One candidate at a time, the density of states near the Fermi level of 9 crystals that contain titanium is calculated with LDA in Elk 10.4.9 until one lies within 0.040 states/eV per atom of 1.639 states/eV per atom. Before these calculations, all structures were relaxed with r2SCAN. For every candidate, the known mean atomic mass is given in the following table.

\begin{tabular}{lr}
\hline
candidate & mean atomic mass (u) \\
\hline
TiSe2 (rutile) & 69 \\
TiSb (zinc blende) & 85 \\
Ti2SnC (P6\_3/mmc) & 57 \\
TiCo3Ru3Mo (P4mm) & 78 \\
TiNbMoSi6 (P2) & 45 \\
Li5TiAs2N (P4/mmm) & 27 \\
TiN (P6\_3/mmc) & 31 \\
Ti4VN5 (R-3m) & 31 \\
Ti3WSi2Ge2 (Pm) & 66 \\
\hline
\end{tabular}

The choice draws on earlier results for crystals that contain titanium: those with a higher mean atomic mass mostly show a higher density of states near the Fermi level.

For TiCo3Ru3Mo, the first candidate, the density of states near the Fermi level comes out as 1.170 states/eV per atom. This is too low, so a crystal with a higher mean atomic mass is next: TiSb, with 85 u. It gives 1.633 states/eV per atom. That value lies close enough to 1.639 states/eV per atom, and this crystal ends the search after two runs.